The task is to pick from 8 crystals of space group I-4m2 the one whose effective hole mass is 0.41 mₑ, to within 0.05 mₑ. Each candidate in turn is calculated with GLLB-SC, using GPAW. Before these calculations, each structure was relaxed with r2SCAN.

Earlier calculations give the band gap of each candidate:

| candidate | band gap (eV) |
|---|---|
| ScTaO4 | 5.2 |
| ZrBN2Cl | 4.8 |
| TaAlSiGeO8 | 6.4 |
| HfTiSi2S8 | 1.9 |
| Zn3SeS2 | 3.0 |
| Al2InAs2P | 2.3 |
| ZrHfO4 | 7.2 |
| SiGe2 | 0.9 |

For crystals of space group I-4m2, earlier results show that a larger band gap mostly goes with a larger effective hole mass. This guides the choice. We start with Al2InAs2P, which gives 0.26 mₑ. The result falls short of the target, so a larger band gap is needed. Zn3SeS2 has 3.0 eV and gives 0.38 mₑ. This crystal fits. No further candidate is needed.